A band gap of 4.1 eV, within 0.2 eV, is sought among 12 crystals of space group Pnma. Candidates are calculated one after another with PBE in Quantum ESPRESSO.

Earlier calculations provide the formation energy of all candidates. They are collected in the table below.

| candidate | formation energy (eV/atom) |
|---|---|
| FeB | −0.35 |
| YScO3 | −3.55 |
| SrI2 | −1.85 |
| NbCrP | −0.75 |
| ZrTe | −0.88 |
| BaCl2 | −2.61 |
| CaZrO3 | −3.31 |
| CaH2 | −0.56 |
| Ba2Sn | −0.61 |
| CdCoO3 | −0.82 |
| LaTeCl | −1.99 |
| CsAlBr4 | −1.56 |

Earlier results for crystals of space group Pnma suggest a rule. A higher formation energy mostly comes with a smaller band gap. Candidates were chosen with this in mind. First, YScO3 is tried. It gives a band gap of 4.5 eV. This is too high. A crystal with a higher formation energy is next. This is CaZrO3, with a formation energy of −3.31 eV/atom. It gives 4.0 eV. This crystal is the one sought. The search needed two runs in total.